Goal: the biaxial strain in the (100) plane at which the in-plane stress of HfTi3O8 (C2/m) reaches -4.6 GPa, within 0.6 GPa. Calculations use PBEsol in VASP. The available settings are -2, -1, +1 and +2 %. No others can be run.

At -2 %, the first calculation gives -6.4 GPa. Current value: too low. Since more stretching needs more tensile stress, the search moves toward -1 %. The run at -1 % gives -3.2 GPa. -2 % and -1 % are adjacent settings. Their results bracket the target of -4.6 GPa. Neither lies within the tolerance. The nearer one is -1 %, giving -3.2 GPa. The target would be reached at about -1.4 % on a straight line between them.